**Selection of a crystal from crystals that contain yttrium by its formation energy**

Among 14 crystals that contain yttrium, we look for a formation energy of -1.0522 eV/atom, within 0.1000 eV/atom, by computing one candidate at a time with SevenNet-0 in SevenNet. We list the volume per atom of all candidates, taken from earlier calculations, in the table below.

```
candidate,structure,volume per atom (Å³)
YPt2SnP,P4/nmm,20.10
YScO3,P3m1,12.70
SmY2ClO4,P4/mmm,17.64
YSb,rock salt,30.06
YCuAs2,P4/nmm,18.99
YScNb2O8,P2,12.67
YSc4AlGaN7,Cm,11.38
Y2CuPSe2,I-4m2,29.18
YSi,CsCl type,22.38
CaYCuAgO5,P4mm,13.74
YAlO3,R-3c,10.41
YFeNiPt3,P-6m2,17.02
LaYGa2O6,R32,11.78
YAgF4,R-3m,15.51
```

In earlier results for crystals that contain yttrium, crystals with a larger volume per atom mostly show a higher formation energy. The search relies on this trend.

YScO3 comes first, with a calculated formation energy of -3.4774 eV/atom. To bring the value up, we move to Y2CuPSe2, which has a larger volume per atom (29.18 Å³). Its result is -1.0302 eV/atom. The value matches the target of -1.0522 eV/atom within the tolerance, so this crystal ends the search after two runs.